We sought, among 9 crystals that contain arsenic, a crystal with an effective hole mass of 0.117 mₑ, within 0.008 mₑ. The effective hole mass was calculated for one candidate at a time with rSCAN in GPAW. Prior to these calculations, the geometries were optimised with PBEsol.

The band gap of each candidate, as known from earlier calculations, is listed in the table below.

```
candidate,band gap (eV)
Ga4SbAs2P (Cm),0.4
Al8AsP7 (Cm),0.8
Ga8AsP7 (Cm),0.9
Al4SbAs2P (Cm),1.2
Al3Ga3AsP5 (P3m1),1.6
Sb3AsS3 (R3m),1.7
ScGaAs2 (P3m1),1.1
AlBSbAs (R3m),0.9
In8AsP7 (Cm),0.7
```

Earlier results for crystals that contain arsenic show that those with a larger band gap mostly have a larger effective hole mass, and this trend was used to guide the choice of candidates. The first candidate is Ga8AsP7, for which the effective hole mass comes out at 0.228 mₑ. Being above the target, this result points to a smaller band gap. In8AsP7, with 0.7 eV, was therefore calculated next and gives 0.172 mₑ. Joining the last two points by a straight line suggests a band gap of roughly 0.5 eV. We therefore calculated Ga4SbAs2P (0.4 eV), the closest of those left, obtaining 0.120 mₑ. This crystal meets the requirement, and no further candidates were examined.